Searching crystals of space group P4/mmm for a target maximum instantaneous d-shell moment

We calculate the maximum instantaneous d-shell moment of 16 crystals of space group P4/mmm one by one with PBEsol+DMFT in w2dynamics 1.1.5 on the bands of Quantum ESPRESSO 7.5 until one reaches 1.83 μB within 0.10 μB. For the structures, we rely on a prior relaxation with r2SCAN. The calculations assume a paramagnet at 600 K. The following table shows the maximum lasting d-shell moment of each candidate, taken from earlier calculations.

| candidate | max. lasting moment of a d shell (μB) |
|---|---|
| Al5Fe3 | 0.3 |
| Al4CoNi | 0.2 |
| LaTiAl2O6 | 1.0 |
| Ca2Ni2O5 | 0.5 |
| Al2PtRu | 0.0 |
| CoNi6Sn | 1.5 |
| ScMnS2 | 4.1 |
| HfZnPd6 | 0.0 |
| NiPdSi4 | 0.0 |
| Sr2Ti2O5 | 0.2 |
| NbAl | 0.1 |
| TaNbB2 | 0.0 |
| SrLaFe2O5 | 4.3 |
| Al3CuRu2 | 0.0 |
| TiCrN2 | 2.5 |
| HfNbMo2N4 | 0.3 |

Earlier results establish a rule that holds for crystals of space group P4/mmm: the maximum lasting d-shell moment and the maximum instantaneous d-shell moment mostly rise together. This rule steers the search.

We calculate HfZnPd6 first and obtain 0.56 μB. The result is too low. A larger maximum lasting d-shell moment points to CoNi6Sn, with 1.5 μB, and the calculation gives 1.83 μB. The result matches the target within the tolerance, which identifies this crystal as the one sought.